**Which pressure brings the mean nearest-neighbour distance of InBiS2 (P-6m2) to a set value**

At which pressure does InBiS2 (P-6m2) have a mean nearest-neighbour distance of 2.5978 Å, within 0.0060 Å? To find out, we run r2SCAN+SOC calculations in the unnamed code at several settings. Here the available settings are 0, 1.5, 3 and 6 GPa, and results exist for no others.

We begin at 0 GPa and obtain 2.7222 Å. The result up to now is too high. It is known that pressure usually brings the atoms closer together, so the setting should be changed in that sense, and we therefore try 1.5 GPa, obtaining 2.6818 Å.

On a straight line through the last two points, the target lies at about 4.6 GPa. The closest setting we can use is 6 GPa, and there the result is 2.5961 Å. This meets the target of 2.5978 Å within the tolerance, which ends the search.